Calculations with UPET at the PET-OMat-S level were carried out candidate by candidate to find which of 11 crystals of space group R-3m has an elastic constant C33 of 76.79 GPa within 10.00 GPa.

Table entries below give the mean nearest-neighbour distance of each candidate as known from earlier calculations.

| candidate | mean nearest-neighbour distance (Å) |
|---|---|
| GdYP2 | 2.850 |
| Al4NiRu | 2.479 |
| TiTaSi2 | 2.549 |
| Cu4Ru | 2.562 |
| KLaCl4 | 2.927 |
| Ta4CrC5 | 2.192 |
| Zr4HfN5 | 2.279 |
| HfNiSi4 | 2.394 |
| CrFeRh4Ge2 | 2.590 |
| Fe2CoPd | 2.529 |
| Fe2Ni2AsP | 2.271 |

In earlier results for crystals of space group R-3m, crystals with a larger mean nearest-neighbour distance mostly had a lower elastic constant C33, which guides the selection here.

1. Calculated first, KLaCl4 has an elastic constant C33 of 26.09 GPa.
2. Since the result falls short of the target, we moved to a smaller mean nearest-neighbour distance and calculated CrFeRh4Ge2 (2.590 Å), obtaining 255.00 GPa.
3. A linear estimate from the last two results places the target near a mean nearest-neighbour distance of 2.852 Å. The closest remaining candidate is GdYP2, with 2.850 Å. It gives 130.37 GPa.

The search therefore concludes without finding a suitable crystal. According to the guiding rule and the values obtained so far, the mean nearest-neighbour distance of the wanted crystal should lie between 2.850 Å and 2.927 Å, but every untried candidate lies outside this window. The nearest value, 26.09 GPa, was found for KLaCl4.